**Choosing the strain along [1-100] under uniaxial stress that gives InBO3 (R-3c) a target uniaxial stress**

The task: find the strain along [1-100] under uniaxial stress at which InBO3 (R-3c) has a uniaxial stress of -2.38 GPa, give or take 0.50 GPa. Each trial is an LDA calculation run in CP2K. Keep in mind that results can be obtained for -2, -1, +1 and +2 % only, so those are the settings we can check.

Our first try is at +2 %, and it comes out at 4.48 GPa. So far the result is too high. Here it helps that more stretching needs more tensile stress. Following that, we move to +1 %, which gives 2.26 GPa. Drawing a straight line through the last two points, we expect the target near -1.1 %. We run the closest setting, -1 %, and get -2.29 GPa. That is within the tolerance of the target, so no further runs are needed.